### Finding a crystal with a target band gap among crystals of two elements

This search runs through 11 crystals of two elements, one PBEsol+D3 calculation in SIESTA at a time, until a band gap of 5.98 eV, within 0.20 eV, turns up. Earlier calculations already give the formation energy of each candidate, listed below.

\begin{tabular}{lrr}
\hline
candidate & structure & formation energy (eV/atom) \\
\hline
ZnTe & P6\_3mc & -0.1787 \\
CdS & wurtzite & -0.7161 \\
SiC & P6\_3mc & -0.2672 \\
SiO2 & fluorite & -1.8552 \\
CdO & wurtzite & -1.0898 \\
SiO2 & I4\_1/amd & -2.8513 \\
SnO2 & rutile & -1.6749 \\
HgTe & wurtzite & -0.0782 \\
SnO2 & P6\_422 & -1.0920 \\
RbCl & CsCl type & -2.3103 \\
CaF2 & fluorite & -4.3025 \\
\hline
\end{tabular}

For crystals of two elements, earlier results link the two properties in opposite directions: where the formation energy is higher, the band gap is mostly smaller. That pattern steers the search.

The search starts with SnO2 (P6_422). Its band gap is 1.68 eV. Since the value lies below the target, we choose SiO2 (I4_1/amd) for its lower formation energy, −2.8513 eV/atom. Its result is 6.00 eV. This crystal fits the target, and the search finishes after two runs.